A formation energy of -1.427 eV/atom, to within 0.090 eV/atom, is sought among 11 crystals of space group C2. One candidate at a time is calculated with PBE in GPAW 26.7.0. For each candidate, the mean atomic mass is available in advance, as shown below.

```
candidate	mean atomic mass (u)
ZrHfTi2Cr2N6	46.1
GaIn10Ge	107.5
ZrTiGe4O12	34.5
GaIn10Pb	118.8
GaIn10Sn	111.4
TiSi2CO8	20.3
Ge6Te3Se2S	84.0
Ta3NbGe2Se2	117.4
Al5Sb2AsP2	51.5
TaNbC2	74.5
Cu3Pt7	155.6
```

The choice is guided by earlier results for crystals of space group C2, in which the formation energy is mostly higher where the mean atomic mass is higher.

1. The first crystal calculated is ZrTiGe4O12, with a formation energy of -2.112 eV/atom.
2. As the value lies below the target, TaNbC2 is selected, having a higher mean atomic mass of 74.5 u. It gives -0.144 eV/atom.
3. By a straight line through the last two points, the target lies near a mean atomic mass of 48.4 u. ZrHfTi2Cr2N6, with 46.1 u, comes closest and gives -1.247 eV/atom.

On the basis of the results obtained and the rule by which the search was guided, the wanted crystal is expected to have a mean atomic mass between 34.5 u and 46.1 u. No untried candidate falls within this range, and the search is therefore closed without a match. The closest result, -1.247 eV/atom, was obtained for ZrHfTi2Cr2N6.